## GaSb (wurtzite): choosing the pressure to obtain a given mean nearest-neighbour distance

We seek the pressure at which GaSb (wurtzite) attains a mean nearest-neighbour distance of 2.624 Å, within 0.003 Å, using PET-MAD-S 1.6 calculations in UPET 0.3.1. Calculations are, however, available only at 0, 1, 2, 3 and 4 GPa, so the answer must be drawn from these settings alone.

Starting at 0 GPa, one obtains 2.657 Å. 2 GPa is the setting taken next. The reasoning is straightforward: the value is at present too high, and pressure usually brings the atoms closer together. At 2 GPa the calculation gives 2.625 Å. This agrees with the target of 2.624 Å to within the tolerance, and the search ends after two runs.